# Finding the share of Au replaced by Pt that gives AgAu4 (P-1) a wanted lattice parameter c

Here we search for the share of Au replaced by Pt that gives AgAu4 (P-1) a lattice parameter c of 6.543 Å, within 0.020 Å, using PET-OMat-S in UPET. The choice is limited to 0, 25, 62.5, 75 and 100 %, the only settings at which runs can be made.

Start with 62.5 %: the result is 6.389 Å.

The value is too low. With only one run we cannot yet tell which direction raises it, so a second run follows at 0 %: 6.599 Å.

From the last two runs, a linear estimate puts the target at about 17 %. At 25 %, the nearest available setting, the result is 6.510 Å.

Here the search ends without a match. The results for 0 % and 25 % bracket 6.543 Å, but neither is close enough. The best available is 25 %, giving 6.510 Å. Straight-line interpolation puts the target at about 16 %.